This study searches among 9 crystals of three elements for one with a maximum zone-centre phonon frequency without LO shift of 229.13 cm⁻¹, to within 10.00 cm⁻¹, calculating candidates one by one with rev-vdW-DF2 in CP2K 2026.2. Earlier calculations provide the volume per atom for every candidate. These values are collected in the following table.

<table>
<tr><th>candidate</th><th>structure</th><th>volume per atom (Å³)</th></tr>
<tr><td>NbMoS4</td><td>P-6m2</td><td>18.785</td></tr>
<tr><td>WSnTe4</td><td>P-6m2</td><td>29.474</td></tr>
<tr><td>AlCoAg2</td><td>P4/mmm</td><td>14.884</td></tr>
<tr><td>KSnAs</td><td>P6_3mc</td><td>32.422</td></tr>
<tr><td>HfSnO4</td><td>Cmmm</td><td>12.590</td></tr>
<tr><td>HfTaSe4</td><td>P-6m2</td><td>23.183</td></tr>
<tr><td>Ga3AlAs4</td><td>I-42m</td><td>23.750</td></tr>
<tr><td>Hg2TeSe</td><td>P-4m2</td><td>33.820</td></tr>
<tr><td>ZrSiN2</td><td>P4/mmm</td><td>11.437</td></tr>
</table>

Among crystals of three elements, a larger volume per atom has mostly gone together with a lower maximum zone-centre phonon frequency without LO shift in earlier results, and the search uses this as a guide.

The search starts with KSnAs. Its calculated maximum zone-centre phonon frequency without LO shift is 208.93 cm⁻¹.

Since the last result is too low, Ga3AlAs4 is chosen next for its smaller volume per atom of 23.750 Å³. The calculation gives 348.35 cm⁻¹.

A straight line through the last two results puts the target at a volume per atom of about 31.166 Å³. Of the crystals left, WSnTe4 comes nearest (29.474 Å³), and it gives 223.38 cm⁻¹.

The result falls within the tolerance, so this crystal is the one sought, found after three runs.